Finding the share of Si replaced by Ge that gives CoSi2 (fluorite) a desired volume per atom

We ask at which share of Si replaced by Ge the volume per atom of CoSi2 (fluorite) reaches 13.07 Å³, within 0.10 Å³, and answer this with SOGGA11 calculations in VASP 6.6.1. Runs are available at 0, 25, 75 and 100 % and at no other settings.

Our first calculation was done at 75 %. It yields 14.93 Å³. This is too high, and a single run does not tell us which way to go, so we made a second run at 0 %. It gives 13.09 Å³. The result falls within the tolerance, so this setting is the one we keep.